Among 8 films that contain manganese, we look for one with a net spin moment per atom of 1.21 μB within 0.03 μB. The net spin moment per atom is calculated for one candidate at a time with LDA in CP2K 2026.2. Structure relaxation had been done separately with PBEsol. The table below gives the density of states near the Fermi level of each candidate. All values come from earlier calculations.

```json
[
  {"candidate": "LaMn2Si2(101)", "crystal structure": "I4/mmm", "film": "3.7 Å", "DOS within 0.2 eV of the Fermi level (states/eV per atom)": 1.0},
  {"candidate": "MnNi2Sb(110)", "crystal structure": "Heusler", "film": "6.3 Å", "DOS within 0.2 eV of the Fermi level (states/eV per atom)": 0.7},
  {"candidate": "MgMn2InGe2(100)", "crystal structure": "–", "film": "8 Å, In at the surface", "DOS within 0.2 eV of the Fermi level (states/eV per atom)": 0.6},
  {"candidate": "MnNi3(111)", "crystal structure": "Cu3Au type", "film": "8.1 Å", "DOS within 0.2 eV of the Fermi level (states/eV per atom)": 1.1},
  {"candidate": "MnS2(001)", "crystal structure": "Fd-3m", "film": "9.3 Å", "DOS within 0.2 eV of the Fermi level (states/eV per atom)": 0.4},
  {"candidate": "MnFe2Ni3(001)", "crystal structure": "P2/m", "film": "6.1 Å", "DOS within 0.2 eV of the Fermi level (states/eV per atom)": 1.1},
  {"candidate": "MnB(001)", "crystal structure": "Pnma", "film": "6.1 Å", "DOS within 0.2 eV of the Fermi level (states/eV per atom)": 0.7},
  {"candidate": "MnZn(110)", "crystal structure": "CsCl type", "film": "6.2 Å", "DOS within 0.2 eV of the Fermi level (states/eV per atom)": 0.9}
]
```

The choice of candidates is guided by earlier results for films that contain manganese. In these, the net spin moment per atom is mostly larger when the density of states near the Fermi level is higher.

The search starts with MnB(001), which gives 0.84 μB.

This result is too low, so the next candidate should have a higher density of states near the Fermi level. It is LaMn2Si2(101), with a density of states near the Fermi level of 1.0 states/eV per atom, and gives 1.21 μB.

The result agrees with the target of 1.21 μB within the tolerance. This crystal is the one looked for.